Screening of crystals of space group R-3m for a chosen longitudinal speed of sound

I searched 11 crystals of space group R-3m for a longitudinal speed of sound of 4.0 km/s within 0.3 km/s. The longitudinal speed of sound of each candidate was computed individually with PBEsol in VASP 6.6.1. The table below lists the volume per atom of each candidate, taken from earlier calculations.

```
candidate  volume per atom (Å³)
AuIrSe2                    21.9
Ti2TaB6                     8.6
Mg2ZnCdS4                  17.6
RbScS2                     23.5
MgZrN2                     11.3
Ti2VB6                      8.1
P                          15.1
Ti2NbB6                     8.6
KBiS2                      26.6
Rb4ZnP2                    37.1
Cs2CdS2O6                  17.4
```

The choice was guided by earlier results for crystals of space group R-3m, in which a larger volume per atom mostly came with a lower longitudinal speed of sound.

I began with Ti2NbB6, which gave 10.7 km/s. The value was too high. KBiS2 has a larger volume per atom (26.6 Å³) and gave 3.9 km/s. Its value matches the target of 4.0 km/s within the tolerance, so this is the crystal I was looking for.